Here we have 12 crystals of space group R3m, and we look for one with a band gap of 1.36 eV, within 0.09 eV. The band gap is calculated for one candidate at a time with HSE06+D3(BJ) in the unnamed code. Keep in mind that the structures were first relaxed with PBE, and only then were the values calculated with another method. The mean atomic mass is already known for every candidate. Here it is:

```
candidate    mean atomic mass (u)
AlIn4Sb3P2                   91.3
ZnCdO2                       52.4
YSc2GaN4                     38.1
SnC                          65.4
ZnCdSe2                      83.9
Al2Ga3P5                     41.8
CaMg2HgO4                    44.2
MgZnIN                       57.6
YSc2InN4                     43.7
Si6GeC7                      23.2
ZnCdTe2                     108.2
Al2Ga3SbAs4                  68.5
```

Earlier results tell us something useful about crystals of space group R3m: when the mean atomic mass is higher, the band gap is mostly smaller. This guides which candidate we pick.

Our first candidate, MgZnIN, gives 0.21 eV.

Too low. So we look for a lower mean atomic mass and choose Si6GeC7, at 23.2 u. Its result is 2.58 eV.

With a straight line through the last two results, the target should be at a mean atomic mass of about 40.9 u. Nearest to that among the rest is Al2Ga3P5, at 41.8 u, which gives 2.30 eV.

That is too high, so next we try a crystal with a higher mean atomic mass: ZnCdO2, whose mean atomic mass is 52.4 u. It gives 1.38 eV.

This crystal matches the target of 1.36 eV, so we are done after four runs.